### Target maximum zone-centre phonon frequency without LO shift of MoC (P6_3/mmc): scan over pressure

We searched for the pressure that brought the maximum zone-centre phonon frequency without LO shift of MoC (P6_3/mmc) to 757.64 cm⁻¹, within 2.00 cm⁻¹, using HISS calculations in the unnamed plane-wave code. Runs could be carried out only at 0, 4, 8 and 12 GPa.

We started at 12 GPa, which gave 780.11 cm⁻¹.

The opening run sat at one end of the range of settings, and its result was too high. That left settings on one side only, and the run at 4 GPa that followed gave 758.98 cm⁻¹. The search ended at 4 GPa, where the result of 758.98 cm⁻¹ met the target. It had taken two runs.